Which of 12 crystals that contain indium has a minimum direct gap of 0.447 eV, within 0.050 eV? The minimum direct gap is calculated with LDA in GPAW 26.7.0, one candidate at a time. Before these calculations, all structures had been relaxed with PBEsol. Known mean atomic masses of the candidates:

<table>
<tr><th>candidate</th><th>mean atomic mass (u)</th></tr>
<tr><td>ScInN2 (P2/m)</td><td>47</td></tr>
<tr><td>Al3Ga2InSb6 (Pm)</td><td>89</td></tr>
<tr><td>ScInO3 (R3m)</td><td>42</td></tr>
<tr><td>ScAl3In2N6 (P3m1)</td><td>37</td></tr>
<tr><td>In2S3 (Cc)</td><td>65</td></tr>
<tr><td>Ga5InAs4P2 (Pm)</td><td>69</td></tr>
<tr><td>Al2GaInSbAs3 (P2_1)</td><td>73</td></tr>
<tr><td>Al5InAs4P2 (Pmm2)</td><td>51</td></tr>
<tr><td>In4GeO8 (C2/m)</td><td>51</td></tr>
<tr><td>InGaZnO4 (Imma)</td><td>45</td></tr>
<tr><td>LiInSe2 (R-3m)</td><td>70</td></tr>
<tr><td>GaIn3P4 (P-4m2)</td><td>67</td></tr>
</table>

Among crystals that contain indium, earlier results link a higher mean atomic mass to a smaller minimum direct gap in most cases. The search uses this. The first run, on Al2GaInSbAs3, yields 0.516 eV. Above the target. Next is Al3Ga2InSb6, whose mean atomic mass is higher at 89 u, giving 0.443 eV. This crystal fits the target, and no further candidates are needed.